The task: find, among 14 crystals that contain magnesium, a crystal whose formation energy is −1.354 eV/atom, within 0.080 eV/atom. Each candidate gets its own PBEsol calculation in VASP 6.6.1.

The next table collects the volume per atom for each candidate, as found in earlier calculations.

| candidate | volume per atom (Å³) |
|---|---|
| Mg2ZrHfO6 (P4/mmm) | 13.331 |
| Mg2PI (R-3m) | 23.144 |
| MgVO3 (cubic perovskite) | 10.242 |
| MgCuGeSnO6 (R3) | 10.522 |
| MgZnAl4S8 (F-43m) | 18.215 |
| Mg2Zn3O5 (Imm2) | 11.857 |
| MgZnTe2 (P6_3mc) | 30.633 |
| Mg12BiAs6P (R-3m) | 24.000 |
| Mg3Hg3Se4S2 (Cm) | 26.325 |
| Mg3ZnTeSe2S (Amm2) | 25.824 |
| MgCdNiO3 (Cmcm) | 11.349 |
| MgSe (rock salt) | 20.207 |
| MgZn2Cu (Heusler) | 14.194 |
| Ba2Mg4Bi3As (Cm) | 31.519 |

Among crystals that contain magnesium, a larger volume per atom mostly goes with a higher formation energy, according to earlier results. This guides our next pick. First we calculate MgVO3, which gives a formation energy of −2.284 eV/atom. We need a higher value, so we choose MgSe, with a larger volume per atom of 20.207 Å³. Its result is −1.265 eV/atom. A straight line through the last two results puts the target at a volume per atom of about 19.337 Å³. Of the candidates left, MgZnAl4S8 comes nearest (18.215 Å³), and it gives −1.149 eV/atom. MgZnAl4S8 goes the wrong way. The rule of thumb fails here, and other factors besides the volume per atom matter. Since the value lies above the target, we move to a smaller volume per atom and take MgZn2Cu, at 14.194 Å³. It yields −0.041 eV/atom. The value for MgZn2Cu departs from the target, against expectation. We keep in mind that the volume per atom is only a guide, and go on. We need a lower value, so we choose MgCuGeSnO6, with a smaller volume per atom of 10.522 Å³. Its result is −1.695 eV/atom. We fit a straight line to the last two results and read off a volume per atom of about 11.279 Å³. Next is MgCdNiO3, whose volume per atom of 11.349 Å³ is closest. It gives −1.403 eV/atom. This crystal meets the requirement, and we end the search.